Identifying a crystal with a target formation energy among crystals that contain lead

We sought, among 12 crystals that contain lead, a crystal with a formation energy of -1.7990 eV/atom to within 0.0800 eV/atom. Candidates were calculated one after another with SevenNet-l3i5 using SevenNet 0.13.0. The mean nearest-neighbour distance of each candidate, known from earlier calculations, is listed in the following table.

```json
[
  {"candidate": "SiGePbS6 (P2)", "mean nearest-neighbour distance (Å)": 2.23},
  {"candidate": "Zr3Hf3AlPb (R-3)", "mean nearest-neighbour distance (Å)": 2.85},
  {"candidate": "TiSnPb2O6 (Amm2)", "mean nearest-neighbour distance (Å)": 2.04},
  {"candidate": "MgPbSb4O12 (P-31m)", "mean nearest-neighbour distance (Å)": 2.06},
  {"candidate": "Sr3Ti2PbO9 (P4/mmm)", "mean nearest-neighbour distance (Å)": 2.15},
  {"candidate": "MnAlPb (P4/nmm)", "mean nearest-neighbour distance (Å)": 2.63},
  {"candidate": "Cd4PbTe5 (C2/m)", "mean nearest-neighbour distance (Å)": 3.04},
  {"candidate": "TaPb2AsS6 (C2/m)", "mean nearest-neighbour distance (Å)": 2.56},
  {"candidate": "NaRePb2O6 (Fm-3m)", "mean nearest-neighbour distance (Å)": 2.14},
  {"candidate": "PtSiPb (half-Heusler)", "mean nearest-neighbour distance (Å)": 2.77},
  {"candidate": "Mn2Cu2PbAs (P4mm)", "mean nearest-neighbour distance (Å)": 2.64},
  {"candidate": "TaPbNO2 (P4/mmm)", "mean nearest-neighbour distance (Å)": 2.20}
]
```

Among crystals that contain lead, a larger mean nearest-neighbour distance has mostly been found together with a higher formation energy in earlier results, and the selection of candidates was guided accordingly.

The search started with MgPbSb4O12, whose formation energy comes out as -1.5700 eV/atom.

As the result exceeds the target, we turned to a crystal with a smaller mean nearest-neighbour distance, namely TiSnPb2O6 (2.04 Å), which yields -1.8418 eV/atom.

This crystal thus satisfies the target of -1.7990 eV/atom within the tolerance and is the one sought.